The question is: what biaxial strain in the (001) plane brings the density of ZrHfMo2Si2 (Pmc2_1) to 8.699 g/cm³, to within 0.020 g/cm³? The calculations use PBEsol in VASP 6.6.1. Runs can be done at -1.6, -0.8, 0, +0.8 and +1.6 %, and at no other setting.

Run 1 is at 0 % and gives 8.768 g/cm³. At this point the result is too high. It is known that stretching a crystal usually lowers its density. Applying this, the next setting is +0.8 %, and the run gives 8.686 g/cm³. This lies within the tolerance around the target, and the search is complete after two runs.